**Which of the crystals of two elements meets a target bulk modulus?**

The aim is to identify, from 11 crystals of two elements, a crystal whose bulk modulus equals 43.2 GPa with a tolerance of 3.0 GPa. Candidates are calculated one after another with PBE+D3(BJ) in CP2K.

Earlier calculations provide the mean nearest-neighbour distance for every candidate, as summarised in the following table.

\begin{tabular}{lrr}
\hline
candidate & structure & mean nearest-neighbour distance (Å) \\
\hline
AlAs & NiAs type & 2.6171 \\
SnS2 & Fd-3m & 2.6017 \\
Sb2Te3 & R-3m & 3.0524 \\
Cu2O & Pn-3m & 1.8511 \\
InAs & zinc blende & 2.6546 \\
BaO & rock salt & 2.7984 \\
BaCl2 & P-62m & 3.1672 \\
ZnS & wurtzite & 2.3327 \\
In2Te5 & I4/m & 2.8756 \\
SnC & zinc blende & 2.1981 \\
SnC & wurtzite & 2.1939 \\
\hline
\end{tabular}

The choice of candidates is guided by the observation, from earlier results for crystals of two elements, that a larger mean nearest-neighbour distance tends to coincide with a lower bulk modulus.

For the first candidate, SnC (wurtzite), the calculated bulk modulus is 121.7 GPa. The result is above the target, so BaCl2, with a larger mean nearest-neighbour distance of 3.1672 Å, is calculated next and gives 35.0 GPa. The last two results, joined by a straight line, point to a mean nearest-neighbour distance of about 3.0751 Å. Among the candidates left, Sb2Te3 is nearest, with 3.0524 Å, and gives 41.0 GPa. Agreement with 43.2 GPa is achieved within the tolerance, identifying this crystal as the one sought.